The question is at which biaxial strain in the (0001) plane the volume per atom of Co2Ni3Pd (P3m1) reaches 11.708 Å³, within 0.050 Å³. Calculations with EAM in LAMMPS are used to answer it. It should be recorded that runs were possible at -4.5, -3, -1.5 and 0 % and at no other settings.

The first run, at −3 %, gave 11.339 Å³. Since the value so far is too low and stretching a crystal usually gives it more volume, the search continued with 0 %. This run gave 11.796 Å³. The target is enclosed by the runs at −3 % and 0 %. A run at −1.5 %, which lies between them, gave 11.569 Å³. No available setting gives a result within the tolerance. The two settings on either side of the target of 11.708 Å³ are −1.5 % and 0 %, and the closer of them is 0 %, which gave 11.796 Å³. Linear interpolation between their results indicates a setting of about −0.6 %.